**Search over pressure for a wanted lattice parameter a of ScVSi2 (Pmma)**

This search looked for the pressure that brought the lattice parameter a of ScVSi2 (Pmma) to 3.9581 Å, with a tolerance of 0.0100 Å, using MACE-MPA-0 in MACE. Calculations could be carried out only at 0, 2.5, 5 and 7.5 GPa.

At 0 GPa, the first run gave 4.1325 Å.
At this point the result was too high. It is known that pressure usually shortens the lattice parameters. The search therefore moved to 5 GPa, which gave 3.9610 Å.
The tolerance was met at this point, and the search ended.